# Finding the biaxial strain in the (100) plane that gives AlIn3As2P2 (Cm) a chosen minimum direct gap

This section determines the biaxial strain in the (100) plane that brings the minimum direct gap of AlIn3As2P2 (Cm) to 0.31 eV within 0.01 eV. The calculations use LDA in CP2K. Our calculations admit no settings other than 0, +1.5, +3 and +4.5 %.

A first calculation at 0 % returns 0.49 eV.

An extreme setting starts the search, and its result exceeds the target. This leaves candidates on one side only. Among them, +1.5 % comes next and gives 0.42 eV.

The last two runs, joined by a straight line, point to roughly +3.9 %. We choose +4.5 %, the nearest available setting, and find 0.25 eV.

A straight line through the last two runs reaches the target at about +3.4 %. The nearest available setting is +3 %, and it gives 0.31 eV.

The result is close enough to the target of 0.31 eV, so no further run is needed.